Calculations with r2SCAN+D3(BJ)-ATM in the unnamed code were made, one candidate at a time, to find which of 12 crystals of two elements reached a Young's modulus of 249 GPa, within 10 GPa.

For each candidate, the volume per atom from earlier calculations is collected in the table below.

| candidate | structure | volume per atom (Å³) |
|---|---|---|
| SiSn | NiAs type | 22.2 |
| CdCl2 | R-3m | 25.0 |
| ZnCl2 | R-3m | 21.2 |
| SnO2 | rutile | 12.0 |
| RuSe2 | P6_3/mmc | 20.5 |
| GaS | R-3m | 21.7 |
| SiSn | rock salt | 21.8 |
| TaC | P6_3/mmc | 13.0 |
| InSe | P-6m2 | 29.7 |
| VO2 | rutile | 9.7 |
| IrO2 | rutile | 10.6 |
| SiSn | Pmm2 | 26.8 |

Among crystals of two elements, earlier results had shown that a larger volume per atom was mostly accompanied by a lower Young's modulus. I used this to choose the next candidate. Starting with TaC, the Young's modulus was found to be 197 GPa. The result was too low. A candidate with a smaller volume per atom was therefore chosen, VO2 at 9.7 Å³, and it gave 316 GPa. A straight line through the last two results gave about 11.6 Å³ for the volume per atom at the target. The candidate left closest to this was SnO2, at 12.0 Å³, and it gave 256 GPa. This was the crystal that had been sought, and the search ended there.